Finding the thickness of a film with (001) faces that gives Mg2ZnO3 (Immm) a target band gap

I look for the thickness of a film with (001) faces at which the band gap of Mg2ZnO3 (Immm) comes to 0.387 eV, within 0.050 eV, using PBE in VASP. The available settings are 4.5, 9.1, 13.6 and 18.1 Å, and I have no runs between them.

Starting at 9.1 Å, I get 1.302 eV. The value is too high. With only one run the direction is unknown, so I try 4.5 Å next, which gives 0.365 eV. This result is within the tolerance, which ends the search after two runs.